We searched for the biaxial strain in the (10-10) plane that brings the band gap of SiO2 (P6_222) to 5.307 eV within 0.010 eV, using PBEsol in VASP. The possible settings are -1.2, 0, +1.2 and +2.4 %, and no others.

Starting at 0 %, we obtain 5.524 eV.

This exceeds the target, but a single run cannot show the direction. At +2.4 %, the second run yields 5.314 eV.

The result is within tolerance, which ends the search after two runs.